### Worked solution: a target band gap among crystals that contain fluorine

I want to find, among 11 crystals that contain fluorine, one with a band gap of 6.1 eV within 0.2 eV. Each candidate is calculated separately with WC in Quantum ESPRESSO 7.5. The structures used here had already been relaxed with PBE. The mean atomic mass of each candidate is already known and listed below.

| candidate | structure | mean atomic mass (u) |
|---|---|---|
| AgF | rock salt | 63.4 |
| K2NaWF6 | Fm-3m | 39.9 |
| MgF2 | fluorite | 20.8 |
| Rb2CrAgF6 | Fm-3m | 44.5 |
| CaF2 | fluorite | 26.0 |
| Rb2CrHgF6 | Fm-3m | 53.8 |
| Cd3Br2Cl2F2 | Fmmm | 67.3 |
| SrMgF4 | Pmn2_1 | 31.3 |
| BaHfO2F2 | R3m | 64.3 |
| RbAsF6 | R-3 | 34.3 |
| K2Au2I3F3 | Fmm2 | 91.0 |

I choose using a trend from earlier results for crystals that contain fluorine: where the mean atomic mass is higher, the band gap is mostly smaller.

I start with BaHfO2F2, whose band gap comes out as 4.6 eV. To bring the value up I need a lower mean atomic mass, so I calculate Rb2CrAgF6 (44.5 u) and find 1.5 eV. The value for Rb2CrAgF6 moved the wrong way. The mean atomic mass is clearly not the only thing that counts, and I continue. Since that falls short, I pick MgF2, with the lower mean atomic mass of 20.8 u. Its result is 6.0 eV. This crystal meets the requirement, and the search ends.